The goal here is to find, among 10 crystals of space group P2/c, a crystal with a density of 5.21 g/cm³, within 0.10 g/cm³. Each candidate is calculated separately with PBE+D3(BJ) in GPAW 26.7.0. The following table shows the known mean atomic mass of each candidate.

| candidate | mean atomic mass (u) |
|---|---|
| MgCdCl4 | 46.42 |
| ZrCl4 | 46.60 |
| SnCl4 | 52.10 |
| ZrI4 | 119.76 |
| ReCl4 | 65.60 |
| HfF4 | 50.90 |
| ZrBr4 | 82.17 |
| TiCl4 | 37.93 |
| SnI4 | 125.26 |
| HfCl4 | 64.06 |

Among crystals of space group P2/c, earlier results suggest that the density is mostly higher when the mean atomic mass is higher. The search makes use of this trend. First, we calculate ZrBr4. The result is 4.24 g/cm³. The value falls short of the target, so we go to a higher mean atomic mass. For ZrI4 (mean atomic mass 119.76 u), the result is 5.01 g/cm³. That is too low. Moving to a higher mean atomic mass, we take SnI4, whose mean atomic mass is 125.26 u. Its result is 5.27 g/cm³. The search ends here, as this crystal matches what we were looking for.